Locating a wanted mean nearest-neighbour distance among crystals of space group P2_1/m

Among 14 crystals of space group P2_1/m, the aim is to find a crystal with a mean nearest-neighbour distance of 3.0936 Å, within 0.0400 Å. The calculations use PET-OMAD-S in UPET and treat one candidate at a time. Each candidate's mean atomic mass is known beforehand and is shown in the following table.

```json
[
  {"candidate": "Si2SnN4", "mean atomic mass (u)": 32.99},
  {"candidate": "ZrHfSi2", "mean atomic mass (u)": 81.47},
  {"candidate": "Ag2PdSn", "mean atomic mass (u)": 110.22},
  {"candidate": "ZrPb2", "mean atomic mass (u)": 168.54},
  {"candidate": "Si2PbN4", "mean atomic mass (u)": 45.63},
  {"candidate": "SiGe2Sb4", "mean atomic mass (u)": 94.34},
  {"candidate": "TaV", "mean atomic mass (u)": 115.95},
  {"candidate": "CoPt3Si4", "mean atomic mass (u)": 94.56},
  {"candidate": "SrSnO2", "mean atomic mass (u)": 59.58},
  {"candidate": "TiMo", "mean atomic mass (u)": 71.91},
  {"candidate": "WMoO6", "mean atomic mass (u)": 46.97},
  {"candidate": "Si2GeN4", "mean atomic mass (u)": 26.40},
  {"candidate": "Hf2TiN3", "mean atomic mass (u)": 74.48},
  {"candidate": "NaHO", "mean atomic mass (u)": 13.33}
]
```

For crystals of space group P2_1/m, earlier results indicate that the mean atomic mass and the mean nearest-neighbour distance tend to rise together: a higher mean atomic mass mostly means a larger mean nearest-neighbour distance. The choice of candidates follows this. The search starts with ZrHfSi2, which gives a mean nearest-neighbour distance of 2.5780 Å. With the value too low, a candidate with a higher mean atomic mass follows. TaV, whose mean atomic mass is 115.95 u, gives 2.6249 Å. This is below the target, and ZrPb2 is chosen next for its higher mean atomic mass of 168.54 u. It yields 3.0740 Å. This crystal is the one that was looked for, and the search ends after three runs.